## Which of the crystals of three elements meets a target volume per atom?

Using MACE 0.3.16 at the MACE-MPA-0 level, we calculate the volume per atom of 11 crystals of three elements one at a time until a value of 12.8 Å³, within 0.6 Å³, is found. The table below lists the previously known mean atomic mass of each candidate.

| candidate | structure | mean atomic mass (u) |
|---|---|---|
| KNdO2 | R-3m | 53.83 |
| Al2Co3Ag3 | Fmmm | 69.30 |
| Pb2SeS | P-4m2 | 131.36 |
| GaAgTe2 | P3m1 | 108.20 |
| CoNiPd | P-3m1 | 74.68 |
| ZrHf3Si4 | Pm | 92.38 |
| Mg4CdO5 | R-3m | 28.96 |
| CaMgF4 | P4/mmm | 23.40 |
| CaAu2O4 | I4_1/a | 71.14 |
| NaFeAs | P4/nmm | 51.25 |
| NbAl6Mo | Cmmm | 43.84 |

In the case of crystals of three elements, earlier work shows that a higher mean atomic mass is largely associated with a larger volume per atom, and the search is steered accordingly.

1. For the first candidate, ZrHf3Si4, the calculated volume per atom is 17.2 Å³.
2. Since the result lies above the target, the next candidate should have a lower mean atomic mass. The choice is CoNiPd (74.68 u), giving 12.7 Å³.

As this matches the target within the tolerance, the crystal sought has been found and the search terminates.